# Share of V replaced by Mo needed for a given density of states near the Fermi level of V3Sn (Pm-3n)

Which share of V replaced by Mo gives V3Sn (Pm-3n) a density of states near the Fermi level of 0.87 states/eV per atom, within 0.01 states/eV per atom? Runs with HSE06 in the unnamed plane-wave code are used to find it. Runs are available only at 0, 4.17, 8.33 and 16.67 %.

The search starts at 4.17 %. The result is 0.83 states/eV per atom. The value falls short of the target. With only one run the direction is unclear. At 16.67 %, the second run gives 0.70 states/eV per atom. A straight line through the last two runs reaches the target at about 0.3 %. The nearest available setting is 0 %. It gives 0.87 states/eV per atom. The search finished after three runs. The last result is within the tolerance.